At what strain along [001] under uniaxial stress does the effective electron mass of Nb2O5 (C2/m) reach 0.693 mₑ, within 0.010 mₑ? Calculations with vdW-DF3-opt1 in Quantum ESPRESSO were used to find out. Calculations are available only at the following settings: -1.2, 0, +1.2 and +2.4 %.

The search begins at 0 %, which gives 0.601 mₑ. The value is below the target. With only one point the direction is not yet known, so we tried +1.2 % next and got 0.663 mₑ.

The direction was right, but the step fell short. The next run, at +2.4 %, gives 0.726 mₑ. The search ends without a match. Settings +1.2 % and +2.4 % sit next to each other and bracket the target of 0.693 mₑ, yet both miss it by more than the tolerance. Of the two, +1.2 % comes closest at 0.663 mₑ, and linear interpolation puts the target at roughly +1.8 %.